## Adjustment of pressure to reach a target minimum direct gap in ZrHfSi2O8 (I-4m2)

The search concerns ZrHfSi2O8 (I-4m2) and asks which pressure brings its minimum direct gap to 5.429 eV, within 0.020 eV. The answer is obtained from PBEsol calculations in VASP 6.6.1. Calculations are available only at 0, 5, 10, 15 and 20 GPa.

The search begins at 0 GPa, where the result is 5.166 eV. A value that is too low at the very edge of the range leaves only one direction open. Accordingly, 5 GPa is tried next, with a result of 5.306 eV.

A straight line through the two most recent results suggests the target near 9.4 GPa. The closest available setting is at 10 GPa, and there the value is 5.431 eV. The run at 10 GPa, giving 5.431 eV, satisfies the target. The search is complete after three runs.